The pressure at which AlB7N8 (P-6m2) reaches a target volume per atom

The task is to set the pressure so that the volume per atom of AlB7N8 (P-6m2) is 9.769 Å³, give or take 0.040 Å³. We use PBE+D3 calculations in CP2K. The runs are limited to 0, 1, 2 and 3 GPa.

The first run is at 0 GPa. It gives 10.124 Å³. The result was too high, so the setting had to change. From physics, pressure lowers the volume per atom. This points to 1 GPa, which gave 9.750 Å³. This is within the tolerance, and the search is finished.